## Search among crystals that contain bismuth for a target effective hole mass

Using PBE in CP2K 2026.2, we calculate the effective hole mass of 15 crystals that contain bismuth one by one until one reaches 1.43 mₑ within 0.10 mₑ.

Known band gap of the candidates, from earlier calculations:

| candidate | structure | band gap (eV) |
|---|---|---|
| Ga2InBiO6 | P-3m1 | 0.749 |
| AlBiO3 | I4/mcm | 1.315 |
| Na2NbBiO6 | R3 | 0.789 |
| GaIn2BiS6 | R3 | 1.087 |
| Rb2LiBiCl6 | P4/mmm | 1.550 |
| KGe2BiP4 | I-4 | 0.303 |
| VBi2SbO8 | P-1 | 1.213 |
| Li6BiSb | R-3m | 0.471 |
| Y2ScBiO6 | R3 | 3.127 |
| Ca2TaBiO6 | P2_1/c | 0.686 |
| BiF3 | Fm-3m | 3.643 |
| B3BiSbAs | P3m1 | 0.409 |
| Al5Bi2Sb3 | R3m | 0.453 |
| Cr2InBiO6 | R3 | 0.922 |
| KScTaBiO6 | P4mm | 1.690 |

For crystals that contain bismuth, earlier results link a larger band gap mostly to a larger effective hole mass. The next candidate is chosen accordingly.

The first calculation, for GaIn2BiS6, gives 0.73 mₑ. The result is below the target, so the next candidate has a larger band gap. Rb2LiBiCl6, at 1.550 eV, gives 2.07 mₑ. The last two results, joined by a straight line, point to a band gap near 1.329 eV. Among those left, AlBiO3 at 1.315 eV is closest, and it gives 1.39 mₑ. This crystal fits the target within tolerance, so the search stops here.